### How the pressure was adjusted to set the mean nearest-neighbour distance of BP (zinc blende)

In this example we wanted to know at which pressure the mean nearest-neighbour distance of BP (zinc blende) reached 1.929 Å, within 0.002 Å. We answered this with PBE calculations in GPAW. We restricted ourselves to 0, 3, 6 and 12 GPa, because no calculations could be carried out at any other setting.

Our first run was at 6 GPa. It gave 1.947 Å.

We were too high at this stage. Since pressure usually brings the atoms closer together, we moved to 12 GPa, on the side that should correct this. That run gave 1.928 Å.

This met the target of 1.929 Å within the tolerance, so we stopped.